We want to know the biaxial strain in the (001) plane for which the density of ScAlGaN3 (Imm2) comes to 4.92 g/cm³ within 0.02 g/cm³. Calculations with PBE, carried out in SIESTA, will tell us. For this task, the runs have been set up at -1, 0, +1 and +2 % and at no other settings.

The first calculation, at +1 %, yields 4.97 g/cm³. Our current result is too high, and we know that stretching a crystal usually lowers its density. This tells us which side of the range to search, and the next run, with +2 %, gives 4.89 g/cm³. No available setting meets the target of 4.92 g/cm³. It lies between the results for the neighbouring settings +1 % and +2 %, yet both miss it by more than the tolerance allows. Of these, +2 % comes closest with 4.89 g/cm³, while linear interpolation between them places the target at roughly +1.6 %.